**Locating a desired value of work function among films with (100) faces**

Which of 13 films with (100) faces comes to a work function of 3.78 eV, within 0.04 eV, was determined through successive PBEsol calculations in GPAW 26.7.0, one candidate per run. The candidates and their mean nearest-neighbour distance, as known from earlier calculations, are set out below.

| candidate | crystal structure | film | mean nearest-neighbour distance (Å) |
|---|---|---|---|
| InCuAgSn(100) | Pmn2_1 | 6.2 Å | 2.614 |
| TiMn2Sn(100) | Ama2 | 6.6 Å | 2.487 |
| TiMoSi2Ge2(100) | C2 | 4.2 Å | 2.557 |
| KGa2In2(100) | I4/mmm | 4.6 Å | 2.813 |
| LaCu2Ge2(100) | I4/mmm | 4.2 Å | 2.529 |
| Ta2NbW3(100) | – | 10 Å, Nb at the surface | 2.694 |
| Zr3Ga2(100) | P4/mbm | 7.3 Å | 2.715 |
| Al6In(100) | C2/m | 4.7 Å | 2.774 |
| GeC3(100) | Imm2 | 5.7 Å | 1.571 |
| TaAlGa2(100) | – | 8 Å, Al at the surface | 2.672 |
| NbNi3(100) | Pmmn | 6.3 Å | 2.481 |
| TiSi(100) | – | 7 Å, Ti at the surface | 2.619 |
| In(100) | I4/mmm | 11.5 Å | 3.195 |

Among films with (100) faces, a larger mean nearest-neighbour distance has in earlier results mostly gone with a smaller work function, which served as a guide in choosing the next candidate.

A calculation for TiMoSi2Ge2(100), the first candidate, yields 4.63 eV. The result lies above the target, and the search moves to a larger mean nearest-neighbour distance. For KGa2In2(100) (2.813 Å) the calculation yields 3.31 eV. According to a linear estimate, the target corresponds to a mean nearest-neighbour distance of about 2.722 Å. The candidate closest to this among those left is Zr3Ga2(100) (2.715 Å), with a result of 3.78 eV. This crystal is therefore the one that was sought, and the search ended there.